# Matching a wanted bulk modulus among crystals that contain rhenium

Which of 12 crystals that contain rhenium has a bulk modulus of 235.37 GPa, within 9.00 GPa? To answer this, the candidates are calculated one at a time with PBEsol in the unnamed code.

Below, the formation energy of each candidate is given. All values stem from earlier calculations.

```
candidate    structure  formation energy (eV/atom)
MnCd2Re5Ge4       Cmmm                        0.34
TaRe2        CdI2 type                       -0.04
Re2W3             R-3m                        0.08
TaReMoP3           P-6                       -0.70
ReW6Mo            P2/m                        0.03
ZrTi3Re8          P3m1                       -0.22
ReGe2             C2/m                       -0.05
NbRe2        CdI2 type                       -0.02
Zr2Ta2ReW         C2/m                       -0.21
Zr2Nb2ReW         C2/m                       -0.17
NaInRe2O8          I-4                       -1.65
Ba2LiReO6        Fm-3m                       -2.46
```

Earlier work on crystals that contain rhenium gives a rule. A higher formation energy mostly means a higher bulk modulus. The search follows this rule.

1. The search begins with Ba2LiReO6, which gives 95.28 GPa.
2. The value is too low. So the search moves to a higher formation energy. The next candidate is NaInRe2O8 (-1.65 eV/atom), which gives 22.41 GPa.
3. Against the rule of thumb, NaInRe2O8 moved the result away from the target. So the formation energy is only a rough guide. The search goes on. With the result too low, the search moved to a higher formation energy: ReW6Mo (0.03 eV/atom), which gave 325.56 GPa.
4. A straight line through the last two results puts the target at a formation energy of about -0.47 eV/atom. Of the candidates left, TaReMoP3 comes nearest, at -0.70 eV/atom. It gives 241.62 GPa.

So this crystal meets the target of 235.37 GPa. The search stops.